How to pick, from films that contain barium, a crystal with a given surface energy

This search asks which of 12 films that contain barium reaches a surface energy of 0.34 J/m², with a tolerance of 0.03 J/m². The calculations use r2SCAN in GPAW and treat the candidates one by one.

The table below lists the mean nearest-neighbour distance of all candidates, taken from calculations done earlier.

```
candidate      crystal structure    film  mean nearest-neighbour distance (Å)
BaAlSi(11-20)              P-6m2   4.3 Å                                2.746
BaCl2(001)                  Pnma   4.7 Å                                3.051
BaAgAs(11-20)           P6_3/mmc   6.8 Å                                2.816
BaS(11-20)             NiAs type   6.6 Å                                3.072
BaO(001)               rock salt   8.4 Å                                2.705
Ba2Si(111)          antifluorite   9.3 Å                                3.474
BaSnS2(010)               P2_1/c  12.5 Å                                2.695
BaCu2As2(101)             I4/mmm  11.8 Å                                2.580
BaCdAsF(100)              P4/nmm   8.8 Å                                2.624
BaSe(001)              rock salt  13.3 Å                                3.273
BaRh2As2(101)             I4/mmm   3.8 Å                                2.562
BaIr2B2(101)              I4/mmm   7.4 Å                                2.226
```

Earlier work on films that contain barium shows a trend that helps here, since a larger mean nearest-neighbour distance tends to come with a lower surface energy. Following this trend, we can pick the next candidate more sensibly.

1. For BaS(11-20), the first candidate, the result is 0.72 J/m².
2. To bring the value down toward the target, we pick a crystal with a larger mean nearest-neighbour distance, namely Ba2Si(111) with 3.474 Å. It yields 0.34 J/m².

So this is the crystal we were looking for, with a result close enough to 0.34 J/m². The search took two runs.